**Finding the strain along [110] under uniaxial stress that gives Zn2GaAgSe4 (I-42m) the wanted density**

For Zn2GaAgSe4 (I-42m), we look for the strain along [110] under uniaxial stress at which the density comes to 5.502 g/cm³, allowing 0.004 g/cm³ either way. We use r2SCAN in the unnamed plane-wave code for each calculation. One practical point before we go on: calculations can be done only at -2.4, -1.2, 0, +1.2 and +2.4 %.

The calculation at +2.4 % comes first and gives 5.410 g/cm³. So far the value is too low. Here some physics helps: stretching a crystal usually lowers its density. Following that, we try 0 % and get 5.452 g/cm³. With a straight line through the two latest results, we expect the target near -2.9 %. The nearest setting we have is -2.4 %, and there we get 5.500 g/cm³. That is close enough to the target of 5.502 g/cm³, so the search stops here after three runs.